This search looks for a maximum zone-centre phonon frequency without LO shift of 591.6 cm⁻¹, within 10.0 cm⁻¹, among 12 crystals that contain cadmium, calculating one candidate at a time with WC in SIESTA 5.4.2.

For each candidate, the mean nearest-neighbour distance from earlier calculations is as follows:

\begin{tabular}{lrr}
\hline
candidate & structure & mean nearest-neighbour distance (Å) \\
\hline
CaCdPF & P4/nmm & 2.52 \\
CdHgSeS & P3m1 & 2.57 \\
ZnCdO2 & P3m1 & 2.04 \\
K4CdBi2 & R-3m & 3.24 \\
Zn3Cd2Se2S3 & R3m & 2.42 \\
Zn3CdO4 & Amm2 & 1.97 \\
Ti2CdPb & Pmmm & 2.93 \\
Cd2AsCl & R3m & 2.59 \\
ZnCdO2 & P-4m2 & 2.04 \\
Cd2Rh & P4/mmm & 2.71 \\
Al3Cd & P-6m2 & 2.85 \\
LiCd & Fd-3m & 2.85 \\
\hline
\end{tabular}

In earlier results for crystals that contain cadmium, those with a larger mean nearest-neighbour distance mostly have a lower maximum zone-centre phonon frequency without LO shift. The choice of candidate follows this trend.

The first candidate is Al3Cd, with a maximum zone-centre phonon frequency without LO shift of 308.8 cm⁻¹.

The value falls short of the target, which points to a smaller mean nearest-neighbour distance. ZnCdO2 (P3m1), with 2.04 Å, gives 554.9 cm⁻¹.

A smaller mean nearest-neighbour distance should raise the result, so Zn3CdO4 (1.97 Å) follows and gives 593.4 cm⁻¹.

This crystal fits the target, and no further candidates are needed.